This entry determines, by LDA calculations in VASP 6.6.1, the pressure at which HfTa3Si4 (Pmma) attains a lattice parameter a of 3.542 Å within 0.001 Å. I can only run calculations at the following settings: 0, 1.5, 3 and 6 GPa.

A first calculation at 0 GPa yields 3.549 Å. So far the result is too high. It is known that pressure usually shortens the lattice parameters. This points me to 3 GPa, and that run gives 3.537 Å.

A linear estimate from the last two runs puts the target near 1.8 GPa. I run at 1.5 GPa, the closest available setting, and get 3.542 Å. With this value inside the tolerance, the search is complete after three runs.